## Selecting the share of Zr replaced by Hf for a given density in ZrSiSe (P4/nmm)

The question considered here is which share of Zr replaced by Hf brings the density of ZrSiSe (P4/nmm) to 7.13 g/cm³, to within 0.10 g/cm³. It is answered by calculations in UPET with PET-OMAD-S+D3(BJ). Runs were possible at 0, 25, 50, 75 and 100 % only, and the discussion below is confined to these settings.

At 50 %, the initial calculation yields a value of 7.82 g/cm³. The value lies above the target. To establish the direction of the dependence, the calculation is repeated at 25 %, where the result is 7.09 g/cm³. As this value is within the tolerance of the target, the search is concluded, having required two runs in total. Between the runs, interpolation gives about 26.4 % as the setting at which the value would be exactly 7.13 g/cm³.